The task: find, among 11 crystals that contain bromine, one with a density of 4.52 g/cm³, to within 0.09 g/cm³. Each candidate is calculated separately with r2SCAN+D3(BJ) in VASP. The mean atomic mass is already known for each candidate. The table lists it.

```
candidate   structure  mean atomic mass (u)
Be2BrCl3           Cm                 34.05
SnBiBr           P3m1                135.86
ZnCdBr2Cl2         Cm                 68.08
GeBr4           P-43m                 78.45
CsPbBr2Cl      P4/mmm                107.07
Na4BrCl3        Pm-3m                 34.78
K2CdBr2F2      P4/mmm                 55.49
H6C6Br3N       P2_1/m                 20.74
TiBr3Cl            C2                 64.61
SBr              Aea2                 55.98
PbBr4           P-43m                105.36
```

For crystals that contain bromine, a higher mean atomic mass mostly means a higher density. We use this to choose the next candidate.

First candidate: TiBr3Cl. Result: 3.80 g/cm³. Too low. We move to a higher mean atomic mass and pick ZnCdBr2Cl2, whose mean atomic mass is 68.08 u. This gives 4.53 g/cm³. That matches the target. The search stops here.